How to find the thickness of a film with (11-20) faces that gives Si3C (P3m1) a wanted mean nearest-neighbour distance

Using PBEsol in VASP, we calculate the mean nearest-neighbour distance of Si3C (P3m1) at several settings of the thickness of a film with (11-20) faces, looking for the one that gives 1.971 Å within 0.001 Å. Runs are available at 5.1, 6.7, 8.4 and 10.1 Å and at no other settings.

To begin, we try 10.1 Å. The result is 1.997 Å. The value from the first run, made at the end of the range, is too high. The remaining settings all lie on one side, so 8.4 Å comes next. It yields 1.989 Å. We are closer but not there yet. A run further on, at 6.7 Å, gives 1.974 Å. The last step went the right way but not far enough, so we go further, to 5.1 Å. This gives 1.971 Å. This lies within the tolerance, so we are done.